Here we search 12 crystals of space group R-3m for a longitudinal speed of sound of 4.777 km/s within 0.200 km/s. We run PET-OMAD-S calculations in UPET 0.3.1, one candidate after the other. Before starting, it helps to look at what is already known. The mean nearest-neighbour distance of each candidate has been calculated before and is given below.

<table>
<tr><th>candidate</th><th>mean nearest-neighbour distance (Å)</th></tr>
<tr><td>Pb2TeS</td><td>3.037</td></tr>
<tr><td>Zr5Al2C3</td><td>2.423</td></tr>
<tr><td>Ba2PI</td><td>3.289</td></tr>
<tr><td>Lu2ZrB6</td><td>2.064</td></tr>
<tr><td>GaAuTe2</td><td>2.863</td></tr>
<tr><td>K4CdAs2</td><td>2.977</td></tr>
<tr><td>Li3Al2</td><td>2.712</td></tr>
<tr><td>Al3Ag</td><td>2.786</td></tr>
<tr><td>ZnPbSe2</td><td>2.764</td></tr>
<tr><td>CsLaSe2</td><td>3.169</td></tr>
<tr><td>YSc6N7</td><td>2.255</td></tr>
<tr><td>NaLaS2</td><td>2.902</td></tr>
</table>

Earlier results for crystals of space group R-3m suggest a trend: a larger mean nearest-neighbour distance usually comes with a lower longitudinal speed of sound. The choice of candidates follows this trend.

The first candidate is Zr5Al2C3, and its longitudinal speed of sound comes out as 6.465 km/s. Since we are above the target, we move to a larger mean nearest-neighbour distance. The candidate is Li3Al2 (2.712 Å), and it gives 7.164 km/s. The result for Li3Al2 moved away from the target, against the rule of thumb. So mean nearest-neighbour distance is not all that counts, and we carry on with the search. To bring the result down, we pick a crystal with a larger mean nearest-neighbour distance, namely Pb2TeS at 3.037 Å. The calculation gives 3.123 km/s. Fitting a straight line through the last two points, we aim for a mean nearest-neighbour distance of about 2.904 Å. That leads us to NaLaS2 (2.902 Å), which gives 4.915 km/s. This result agrees with 4.777 km/s within the tolerance, and the search ends with this crystal after four runs.